This search seeks the share of N replaced by C for which Hf4N3 (I4/mmm) has a lattice parameter b of 6.448 Å, with a tolerance of 0.007 Å. Each run is a PBE calculation performed in VASP 6.6.1. Within this study, a crystal can be evaluated at 0, 33.3, 66.7, 83.3 and 100 % only.

The initial setting is 100 %. This gives 6.543 Å. The initial calculation was made at an extreme setting and produced a value above the target. This leaves only settings on one side, and the search proceeds to 83.3 %, for which the result is 6.514 Å.

A linear estimate from the two latest runs gives approximately 45 %. The nearest available setting is 33.3 %, where the result is 6.447 Å. The result lies within the tolerance, so the search is concluded.

The table that follows lists each of the runs described above, ordered as they were performed.

| share replaced (%) | b (Å) |
|---|---|
| 100 | 6.543 |
| 83.3 | 6.514 |
| 33.3 | 6.447 |